## Search over strain along [001] under uniaxial stress for a target maximum zone-centre phonon frequency without LO shift in SrTiO3 (I4/mcm)

Task: find the strain along [001] under uniaxial stress at which the maximum zone-centre phonon frequency without LO shift of SrTiO3 (I4/mcm) reaches 845 cm⁻¹, within 1 cm⁻¹. Calculations use r2SCAN in the unnamed code. The available settings are limited to -1, 0, +1 and +2 %, and no runs are possible in between.

At 0 %, the first calculation yields 835 cm⁻¹.
Below target. A run at +2 % is added to determine the direction and returns 821 cm⁻¹.
A straight line through the last two runs reaches the target at about -1.4 %. The nearest available setting, -1 %, gives 845 cm⁻¹.
This is within tolerance of the target, and the search ends.